Co3RuSi4 (R3): the biaxial strain in the (0001) plane required for a prescribed maximum atomic spin moment

Calculations at the r2SCAN+rVV10 level in the unnamed plane-wave code were used to locate the biaxial strain in the (0001) plane at which Co3RuSi4 (R3) attains a maximum atomic spin moment of 0.79 μB, to within 0.02 μB. Prior to these calculations, all structures were relaxed with PBE. Runs can be carried out only at -2, -1, 0, +1 and +2 %, with no intermediate settings.

We began at 0 %, which yields 0.49 μB.

As the value falls short of the target and one run alone gives no indication of direction, we tried -2 % next and obtained 0.43 μB.

The last step went in the wrong direction, so the next run was made on the other side, at +2 %, giving 0.79 μB.

The result lies close enough to 0.79 μB to fall within the tolerance, and no further runs are needed.